Which of 14 crystals of space group Cm reaches a band gap of 1.34 eV, within 0.10 eV? Each candidate is calculated in turn with SCAN in VASP.

The table below lists the mean nearest-neighbour distance of every candidate, taken from earlier calculations.

```
candidate     mean nearest-neighbour distance (Å)
ZnCdSn2O6                                   2.019
ScAlIn2O6                                   1.978
Hf3Nb3CrN7                                  2.129
Si4GeSn3                                    2.482
Al3Ga2InP6                                  2.371
Ge5Sn3                                      2.561
Si9Sn                                       2.367
YSc3AlN5                                    2.141
Al3Ga2InP2N4                                2.019
ScAl2InO6                                   1.893
Si2Ge3Sn3                                   2.505
GaIn5As5N                                   2.423
Si6GeSn5                                    2.463
AlInS3                                      2.370
```

The choice is guided by earlier results for crystals of space group Cm, in which the band gap is mostly smaller where the mean nearest-neighbour distance is larger. First, YSc3AlN5 is calculated, giving 0.80 eV. The result is too low, which points to a smaller mean nearest-neighbour distance. The next candidate is therefore ZnCdSn2O6, with a mean nearest-neighbour distance of 2.019 Å, and it gives 1.41 eV. With this value inside the tolerance, the search is complete after two runs.